## Which biaxial strain in the (0001) plane gives BaMg2Bi2 (P-3m1) the wanted density

At which biaxial strain in the (0001) plane does the density of BaMg2Bi2 (P-3m1) reach 6.162 g/cm³, within 0.020 g/cm³? We answer this with r2SCAN+rVV10 calculations in VASP 6.6.1. For this question, the workflow performs runs at -3, -1.5, 0, +1.5 and +3 % and at no intermediate setting.

The search begins at 0 %, with a result of 5.909 g/cm³. The value so far is too low. Since stretching a crystal usually lowers its density, the search moves to -3 %, which gives 6.166 g/cm³. This lies within the tolerance of the target, so the search ends here.